The question is which of 11 crystals of space group P3m1 that contain silicon has a Young's modulus of 84.89 GPa, within 5.00 GPa. The Young's modulus is calculated with PET-OMat-S in UPET, one candidate after the other. Earlier calculations provide the volume per atom for all candidates, as listed here.

| candidate | volume per atom (Å³) |
|---|---|
| VCoRuSi6 | 14.363 |
| CoPt2Mo3Si3 | 16.194 |
| Si6Ge7Pb2C | 22.721 |
| HfSi4GeC6 | 11.687 |
| Si4GeSn2C5 | 13.958 |
| WSiN2 | 10.558 |
| HgSiPN | 17.691 |
| TiMoSi | 16.122 |
| Co3Ni5Si2Ge2 | 11.266 |
| Pt2Ir2SiGe | 15.721 |
| Nb3Co2NiSi3 | 15.284 |

For crystals of space group P3m1 that contain silicon, earlier results link the two properties. Those with a larger volume per atom mostly have a lower Young's modulus. The next candidate is chosen on this basis. Candidate 1 is HfSi4GeC6, with a result of 204.28 GPa. Above the target, so we move to a larger volume per atom. CoPt2Mo3Si3 has 16.194 Å³ and gives 104.02 GPa. A straight line through the last two results puts the target at a volume per atom of about 17.054 Å³. Among those left, HgSiPN comes nearest (17.691 Å³). It gives 86.46 GPa. The search is complete. This is the crystal it was looking for.